Target in-plane stress for Ni3Pd2PtSi3 (Pm), varying the biaxial strain in the (001) plane

The question is at which biaxial strain in the (001) plane the in-plane stress of Ni3Pd2PtSi3 (Pm) comes to 1.52 GPa, within 0.30 GPa. It is settled by MACE-MPA-0 calculations run in MACE. We can run at -2, -1, +1 and +2 %, nothing in between.

Run one is at −1 % and gives −1.79 GPa.
Current result too low, and more stretching needs more tensile stress, so the search moves to +2 %. Result: 2.73 GPa.
A straight line through the last two runs reaches the target at about +1.2 %. The nearest available setting is +1 %, which gives 1.53 GPa.
The search ends with this run, as the result lies within the tolerance.